**LaYO3 (P3m1): adjusting thickness of a film with (11-20) faces to reach a chosen electron affinity**

At which thickness of a film with (11-20) faces does the electron affinity of LaYO3 (P3m1) come to 1.412 eV, within 0.010 eV? We answer this with PBE runs in VASP 6.6.1. We can run the calculations only at 3.8, 5.7, 7.6 and 9.5 Å.

The run at 7.6 Å gives 1.355 eV. That is too low, and one run does not show which way to go. A second run at 3.8 Å gives 1.559 eV. The runs at 3.8 Å and 7.6 Å enclose the target. At 5.7 Å, between the two, we obtain 1.410 eV. This is within the tolerance, so the search stops here.

All runs so far appear here in order:

```json
[
  {"thickness (Å)": 7.6, "electron affinity (eV)": 1.355},
  {"thickness (Å)": 3.8, "electron affinity (eV)": 1.559},
  {"thickness (Å)": 5.7, "electron affinity (eV)": 1.410}
]
```